AlGaO3 (R3c): locating a target minimum direct gap as a function of biaxial strain in the (0001) plane

This search addresses the biaxial strain in the (0001) plane at which AlGaO3 (R3c) attains a minimum direct gap of 4.06 eV (tolerance 0.02 eV), using SIESTA 5.4.2 at the LDA level. Prior to these calculations, all structures were relaxed with PBEsol. Runs could be performed at -1.5, -0.75, 0, +0.75 and +1.5 % only.

A value of 3.96 eV results from the initial calculation at 0 %.

As this value lies below the target and the direction of change is not yet known, a second run is performed at -0.75 %, giving 4.06 eV. This result is within the tolerance, so the search was concluded.